### Adjusting shear strain between [11-20] and [0001] to set the minimum direct gap of GaN (wurtzite)

The question was at which shear strain between [11-20] and [0001] the minimum direct gap of GaN (wurtzite) reached 2.203 eV, within 0.007 eV. It was answered with SCAN+rVV10 calculations in VASP. Runs were available for 0, +1.5, +3 and +4.5 %, and only for these.

The search began at +3 %, which gave 2.151 eV.

Since the result was too low and a single run gave no direction, a second run followed at +4.5 %. The result was 2.101 eV.

The straight line through the last two points crossed the target at about +1.4 %. At +1.5 %, the nearest setting, the result was 2.201 eV.

With this the target of 2.203 eV was met within the tolerance, and the search stopped.